# Finding the biaxial strain in the (010) plane that gives BiSBr (Pnma) a chosen density

Calculations with PET-MAD-S 1.6+D3(BJ) in UPET 0.3.1 are used to answer one question: at which biaxial strain in the (010) plane does BiSBr (Pnma) reach a density of 6.229 g/cm³, within 0.020 g/cm³? The available settings are limited to 0, +1.2, +2.4 and +3.6 %. Other settings cannot be computed.

The search begins at +1.2 %, and this run gives 6.339 g/cm³. Here the result is too high. Since stretching a crystal usually lowers its density, we can tell where to look rather than guess. The next run uses +3.6 %, and it yields 6.096 g/cm³. A straight line through the last two runs reaches the target at about +2.3 %. The nearest available setting is +2.4 %, which gives 6.219 g/cm³. That is close enough to 6.229 g/cm³, and we can stop here.

The following table sums up the runs. They are listed in the same order as they were performed.

| strain (%) | density (g/cm³) |
|---|---|
| 1.2 | 6.339 |
| 3.6 | 6.096 |
| 2.4 | 6.219 |